We want to find the strain along [0001] under uniaxial stress at which GaAlP2 (P3m1) has a mean nearest-neighbour distance of 2.4174 Å, give or take 0.0008 Å. To do so, we run calculations with GFN1-xTB in tblite. The calculations can only be carried out at a fixed set of settings, namely -1.6, -0.8, 0, +0.8 and +1.6 %.

Starting at 0 %, the calculation returns 2.4111 Å. The value so far is too low. Since stretching a crystal usually moves its atoms apart, the next setting to try is +1.6 %, on the side this points to. It gives 2.4190 Å.

With the target caught between 0 % and +1.6 %, a run at +0.8 % comes next. The result is 2.4151 Å. The target of 2.4174 Å falls in the gap between two neighbouring settings, +0.8 % and +1.6 %. Both results stay outside the tolerance, so no setting qualifies. The best available is +1.6 %, giving 2.4190 Å, while a straight-line estimate between the two points to about +1.27 %.

Here are the same runs again, set out in a table in the sequence in which they were done.

| strain (%) | mean nearest-neighbour distance (Å) |
|---|---|
| 0 | 2.4111 |
| 1.6 | 2.4190 |
| 0.8 | 2.4151 |